Finding the pressure at which BaMg2Sb2 (P-3m1) has a given lattice parameter c

The task is to find the pressure at which BaMg2Sb2 (P-3m1) has a lattice parameter c of 8.0021 Å. A deviation of 0.0100 Å is allowed. Each run is a calculation with PET-OMat-S, done in UPET. The runs can be done at 0, 1.5, 3 and 4.5 GPa. No other settings are possible.

At 0 GPa, the first calculation gives 8.2157 Å. We have a value that is too high. It is known that pressure usually shortens the lattice parameters. This points to 3 GPa as the next setting. That run gives 8.0075 Å. That is within the tolerance, and no further run is needed.